At which biaxial strain in the (111) plane does the density of Cs2PtI6 (Fm-3m) reach 5.361 g/cm³, within 0.009 g/cm³? Calculations with r2SCAN+rVV10 in VASP answer this. Calculations are available only at 0, +0.8, +1.6 and +2.4 %.

The search starts at 0 %. This gives 5.545 g/cm³. So far the value was too high. The search moved to +0.8 % because stretching a crystal usually lowers its density. This run gave 5.480 g/cm³. A linear estimate from the last two runs puts the target near +2.26 %. The closest setting is +2.4 %, which gives 5.357 g/cm³. The value is within the tolerance of the target, so the search stopped.